# Searching crystals of three elements for a target effective electron mass

Among 12 crystals of three elements, I look for an effective electron mass of 1.44 mₑ within 0.04 mₑ. Each candidate is calculated in turn with LDA in GPAW. All structures were relaxed with r2SCAN+rVV10 prior to the calculations reported here.

The table gives the minimum direct gap of every candidate, as obtained in earlier calculations.

| candidate | structure | minimum direct gap (eV) |
|---|---|---|
| SiHCl2 | P2_1/c | 4.39 |
| SnICl | Pnma | 2.30 |
| WMo3O8 | Pmm2 | 1.33 |
| SnPBr | P3m1 | 1.03 |
| GeICl | Pnma | 2.34 |
| SnPb3O6 | R3 | 2.09 |
| PbICl | Pnma | 2.62 |
| In2Ge2S5 | P-3m1 | 0.68 |
| Ge2Bi2Se5 | P-3m1 | 0.33 |
| GeSnS4 | P-3m1 | 0.94 |
| Ge3SnO6 | R3 | 3.14 |
| W2Te3S | Cm | 1.00 |

Among crystals of three elements, a larger minimum direct gap has mostly gone with a larger effective electron mass in earlier results, and I rely on this to choose among the candidates.

A first calculation for SnPb3O6 yields 0.78 mₑ. With the result below the target, I move to SiHCl2, whose minimum direct gap of 4.39 eV is larger. The calculation gives 1.41 mₑ. The value agrees with 1.44 mₑ within the tolerance, so this crystal is the answer to the search.